# Finding the wanted maximum zone-centre phonon frequency without LO shift among crystals that contain hafnium

This exercise looks for a maximum zone-centre phonon frequency without LO shift of 782.88 cm⁻¹, within 10.00 cm⁻¹, among 11 crystals that contain hafnium. Candidates are run one after the other with MACE-MPA-0 in MACE 0.3.16. The mean atomic mass of every candidate is already known and is listed below.

| candidate | structure | mean atomic mass (u) |
|---|---|---|
| Hf2MnNi | P4/mmm | 118 |
| Ca2ZrHfO6 | P4mm | 45 |
| Hf5TiN6 | C2/m | 85 |
| Hf2Ti2NbC5 | Imm2 | 61 |
| Hf2GeO6 | Immm | 58 |
| Hf2TiRuO8 | C222 | 53 |
| ZrHf4N5 | R-3m | 88 |
| HfNbSi2O8 | P-4m2 | 38 |
| Zr2HfNb2N5 | R3m | 62 |
| HfV4N5 | Immm | 45 |
| HfSi2GeO8 | Cmm2 | 36 |

Earlier results for crystals that contain hafnium show that those with a higher mean atomic mass mostly have a lower maximum zone-centre phonon frequency without LO shift. This guides the choice of the next candidate.

The first candidate is Hf2Ti2NbC5. Its maximum zone-centre phonon frequency without LO shift comes out as 639.61 cm⁻¹.

The result falls short of the target. We pick a crystal with a lower mean atomic mass, Ca2ZrHfO6 at 45 u, and obtain 781.58 cm⁻¹.

This is the crystal the search was looking for.